This section searches 13 crystals with the cubic Laves structure for a shear modulus of 29.5 GPa, within 3.0 GPa. Calculations are done individually with UPET, using PET-OMAD-S. Values of volume per atom for each candidate, from earlier calculations, are listed below.

| candidate | volume per atom (Å³) |
|---|---|
| RbSb2 | 31.7 |
| HfW2 | 17.9 |
| KBi2 | 35.1 |
| HfMo2 | 17.5 |
| MgW2 | 17.7 |
| ScPt2 | 17.0 |
| Cu2Pt | 12.4 |
| HfNi2 | 13.3 |
| V2Mo | 13.8 |
| CsBi2 | 37.1 |
| SrIr2 | 18.6 |
| MgPt2 | 16.9 |
| LiPt2 | 16.5 |

Earlier results for crystals with the cubic Laves structure show that those with a larger volume per atom mostly have a lower shear modulus. This guides the choice of candidates.

1. The first candidate is LiPt2. Its shear modulus comes out as 81.1 GPa.
2. Since the value is above the target, RbSb2 is chosen next for its larger volume per atom of 31.7 Å³. It yields 17.4 GPa.
3. Below target. Next is SrIr2, with a smaller volume per atom (18.6 Å³). Result: 54.4 GPa.

The search terminates here, after three runs, with no crystal found. The current results, read against the search rule, indicate a volume per atom between 18.6 Å³ and 31.7 Å³ for the wanted crystal. No remaining candidate has a volume per atom within these limits. The closest computed value was 17.4 GPa, for RbSb2.